## BaSrTi2O6 (Fm-3m): adjusting strain along [111] under uniaxial stress to reach a chosen band gap

We want to find the strain along [111] under uniaxial stress at which the band gap of BaSrTi2O6 (Fm-3m) reaches 1.614 eV, within 0.010 eV. To answer this, we run calculations with PBE in SIESTA 5.4.2. Before these calculations, we relax the crystal structures with PBEsol. For this question, the available settings are -4.5, -3, -1.5 and 0 %, and we cannot compute any values in between.

At 0 %, our first run yields 1.807 eV.

I start at one end of the range, and the result is too high. This leaves settings on one side only. With -3 %, the value becomes 1.686 eV.

We fit a straight line to the last two runs and find the target at roughly -4.8 %. Running at -4.5 %, the nearest available setting, gives 1.608 eV.

This lies within the tolerance of the target, so the search ends after three runs.